We searched for the biaxial strain in the (001) plane that gave Si3Sn9O16 (C222) a band gap of 0.662 eV, within 0.060 eV. The calculations used PBEsol in the unnamed plane-wave code. The available settings were -3, -1.5, 0, +1.5 and +3 %. No others could be used.

The first run was at 0 %. It gave 1.089 eV. That was too high. One run did not show which way to go, so we tried +3 %. It gave 1.558 eV. The linear estimate from the last two runs was about -2.7 %. The nearest setting we could use was -3 %. There the value was 0.551 eV. The runs at -3 % and 0 % bracketed the target. The next run was at -1.5 %, in between. It gave 0.827 eV. The search ended without a match. -3 % and -1.5 % sat next to each other, and the target of 0.662 eV lay between their results. Both missed the tolerance. -3 % was closer and gave 0.551 eV. Straight-line interpolation placed the target near -2.4 %.